The question considered here is the strain along [11-20] under uniaxial stress at which TaWSe4 (P-6m2) attains a volume per atom of 20.63 Å³, with a tolerance of 0.02 Å³. Calculations with PBE+D3(BJ), carried out in VASP 6.6.1, are used to answer it. Calculations are available only at -1.5, -0.75, 0, +0.75 and +1.5 %.

At +0.75 %, the starting point, the calculation gives 20.56 Å³. Stretching a crystal usually gives it more volume, as is known. As the value so far is too low, the search continues with +1.5 %, which produces 20.63 Å³. The value is thus close enough to the target of 20.63 Å³, and the search concludes.